Sought here is the pressure that gives Ca3HfTiO7 (I4mm) a minimum direct gap of 2.686 eV within 0.008 eV. The values come from r2SCAN in VASP. At settings other than 0, 4, 8, 12 and 16 GPa, no runs can be done.

Starting at 16 GPa yields 2.715 eV.

With the first run at a limit of the range and its value too high, the remaining choices all lie on one side. The run at 12 GPa yields 2.687 eV.

This falls within the tolerance, so the search for 2.686 eV ends with two runs.